Finding the strain along [100] under uniaxial stress at which Si3GeO8 (P2/m) reaches a given volume per atom

Consider Si3GeO8 (P2/m). Calculations with rigid-ion Morse in LAMMPS are used to find the strain along [100] under uniaxial stress at which its volume per atom equals 8.508 Å³, to within 0.007 Å³. We are restricted to the settings -3.6, -2.4, -1.2 and 0 %, and no other runs can be performed.

At −3.6 %, the starting point, the result is 8.460 Å³. At this stage the value is too low. It is known that stretching a crystal usually gives it more volume, and so the setting −1.2 % should bring the value closer to the target. The run gives 8.556 Å³.

A straight line through the last two runs reaches the target at about −2.4 %. The nearest available setting is −2.4 %, and it gives 8.506 Å³. The result lies within the tolerance, and the search for 8.508 Å³ is complete after three runs.